There are 11 candidates, all of them films with (010) faces. We want one with a band gap of 4.3 eV, accurate to 0.2 eV. The calculations use PBEsol, run in VASP. Before starting, we collect the mean nearest-neighbour distance of each candidate. These results come from earlier calculations and appear in the table below.

```
candidate         crystal structure    film  mean nearest-neighbour distance (Å)
ZrO2(010)                      Pnma   3.4 Å                               1.9552
Mg2ZnO3(010)                   Immm   4.2 Å                               2.1034
Na2CdSnSe4(010)                C2/m   9.9 Å                               2.6800
AgIrTe4(010)                 P2_1/c  13.2 Å                               2.6529
Al6Sb3As2P(010)                  Cm  18.7 Å                               2.4766
LiBeBO3(010)                    P-1  11.9 Å                               1.4913
YSc2InN4(010)                  C2/m   4.9 Å                               2.1906
Hf2VCN2(010)                   Imm2   6.6 Å                               2.1200
AgAu3Pd2(010)                  C2/m  12.8 Å                               2.7729
Al3Ga2As3P2(010)                 Cm   4.0 Å                               2.3335
NaCd(010)                      Pmmn  13.1 Å                               3.0762
```

For films with (010) faces, earlier results link the mean nearest-neighbour distance to the band gap. A larger mean nearest-neighbour distance mostly comes with a smaller band gap. The search follows this trend.

1. A first calculation for Al6Sb3As2P(010) yields a band gap of 0.4 eV.
2. This is too low. So we choose a crystal with a smaller mean nearest-neighbour distance: LiBeBO3(010), with 1.4913 Å. It gives 4.6 eV.
3. Too high. Next comes ZrO2(010), with a larger mean nearest-neighbour distance of 1.9552 Å. It yields 4.3 eV.

This is within the tolerance. So this crystal is the one we were looking for.